Lattice parameter c of BC2N (Pmm2) as a function of share of N replaced by P

The question is which share of N replaced by P brings the lattice parameter c of BC2N (Pmm2) to 3.7531 Å, with a tolerance of 0.0200 Å. It is answered with PBEsol calculations in the unnamed code. No runs can be made at settings other than 0, 33.3, 66.7 and 100 %.

The first run, at 66.7 %, gives 3.9232 Å. Since the result is too high and the direction of change is unknown from one point, a run at 33.3 % is added. It yields 3.7656 Å. This meets the target within the tolerance. The search ends after two runs.